We run the unnamed code with LDA at several values of the biaxial strain in the (001) plane until the volume per atom of Rh3OsB8 (Amm2) lies within 0.020 Å³ of 8.662 Å³. We restrict the calculations to the settings -2.4, -1.6, -0.8 and 0 %, since the setup admits no others.

We begin with a run at 0 %. It gives 8.878 Å³. The current value is too high. Since stretching a crystal usually gives it more volume, the search moves to -1.6 %, which gives 8.666 Å³. The target is met at -1.6 %, with 8.666 Å³. In total we use two runs.